## Share of Si replaced by Ge and the band gap of Si3N4 (Fd-3m)

The task is to find the share of Si replaced by Ge at which Si3N4 (Fd-3m) has a band gap of 2.01 eV, within 0.05 eV. The runs use PBE in Quantum ESPRESSO 7.5. Only the following settings are available: 0, 16.7, 66.7, 83.3 and 100 %.

At 16.7 %, the first run gives 2.39 eV. A second run is needed to find the direction, since the value is too high. At 83.3 % it gives 2.13 eV.

Not far enough yet. Continuing in the same direction, the run at 100 % gives 1.90 eV. No setting reaches 2.01 eV within the tolerance. The two neighbouring settings 83.3 % and 100 % give results on either side of it. Of these, 100 % is closer, with 1.90 eV. Drawing a straight line between the results gives roughly 92 %.